## The pressure that gives MgAlNi6C2 (P4/mmm) a chosen mean nearest-neighbour distance

The aim is to find the pressure at which the mean nearest-neighbour distance of MgAlNi6C2 (P4/mmm) reaches 1.9916 Å, within 0.0020 Å. Calculations with PET-MAD-S 1.6 in UPET answer this. Runs were possible only at the settings 0, 5, 10 and 15 GPa.

A first calculation at 0 GPa returns 2.0270 Å.

The result so far is too high. It is known that pressure usually brings the atoms closer together. The next run therefore uses 10 GPa. It gives 1.9925 Å.

The result falls within the tolerance. In total, the search took two runs.